We look for an effective hole mass of 0.31 mₑ, within 0.06 mₑ, among 10 crystals of three elements. Each candidate gets its own PBEsol calculation in CP2K. Structure relaxation was done separately, with r2SCAN. Below are the candidates with their band gap, taken from earlier calculations.

```
candidate,band gap (eV)
Mg3HgS4 (P3m1),1.204
Si7SnC8 (Cm),1.575
SrMgO2 (Cmcm),3.459
Si2Ge3Sn (Cc),0.297
Hf2N2O (P-3m1),1.809
SrNiO3 (P6_3/mmc),1.050
Al3In2P5 (R3m),1.010
Si3GeO8 (Pmmm),3.831
Na2Ag7P3 (C2/m),0.807
Y12SiO20 (I23),2.894
```

Earlier work on crystals of three elements links band gap to effective hole mass. A larger band gap mostly comes with a larger effective hole mass. The choice of candidates follows this.

We start with Si3GeO8, which gives 1.26 mₑ. Too high. Next comes Hf2N2O, whose band gap is smaller at 1.809 eV. Its result is 0.32 mₑ. The result matches the target within the tolerance. The search ends with this crystal after two runs.